## Search for the pressure at which VMo3S8 (P-6m2) reaches a given volume per atom

For VMo3S8 (P-6m2), the pressure is varied until the volume per atom comes to 17.325 Å³ within 0.100 Å³. Runs use VASP 6.6.1 with rev-vdW-DF2. Calculations can be run at 0, 1.5, 3 and 4.5 GPa and at no other settings.

The first run, at 0 GPa, gives 17.648 Å³.

With the value too high, the search moves toward 3 GPa because pressure lowers the volume per atom. That run gives 16.719 Å³.

A straight line through the last two runs reaches the target at about 1.0 GPa. The nearest available setting, 1.5 GPa, gives 17.119 Å³.

The target 17.325 Å³ lies between the results for the neighbouring settings 0 GPa and 1.5 GPa, but neither is within the tolerance. The closest is 1.5 GPa, with 17.119 Å³. A straight line between the two results reaches the target at about 0.9 GPa.

Each run from this workflow appears below, in the sequence in which it was made.

```
pressure (GPa)  volume per atom (Å³)
0                             17.648
3                             16.719
1.5                           17.119
```